### Which crystal fits? A target electron affinity among films with (110) faces

The task is to find a crystal among 10 films with (110) faces whose electron affinity is 4.713 eV. A deviation of 0.060 eV is allowed. We calculate one candidate after another with rev-vdW-DF2 in VASP. Earlier calculations give the band gap of every candidate. These values are listed below.

```
candidate       crystal structure                     film  band gap (eV)
SnSe(110)               rock salt                   12.6 Å            0.4
GaSb(110)             zinc blende                   10.8 Å            0.3
CdPb2Se3(110)                   –  13 Å, Cd at the surface            0.2
PbS(110)                        –   8 Å, Pb at the surface            1.3
PbSnS2(110)                     –   8 Å, Sn at the surface            1.1
GePbS2(110)                     –   8 Å, Ge at the surface            0.8
MgSn2PbS4(110)                  –  12 Å, Mg at the surface            1.1
PbSe(110)                       –  13 Å, Pb at the surface            0.8
SnPb2Se3(110)                   –  13 Å, Sn at the surface            0.7
ZnPbS2(110)                     –   8 Å, Zn at the surface            0.5
```

The choice is guided by earlier results for films with (110) faces. In those, the band gap and the electron affinity mostly move in opposite directions. A larger band gap therefore points to a smaller electron affinity.

First comes PbSnS2(110). The calculated electron affinity is 4.034 eV. The last result is too low. We therefore try GePbS2(110), whose band gap of 0.8 eV is smaller. This gives 4.709 eV. This is the crystal we were looking for. The search stops here.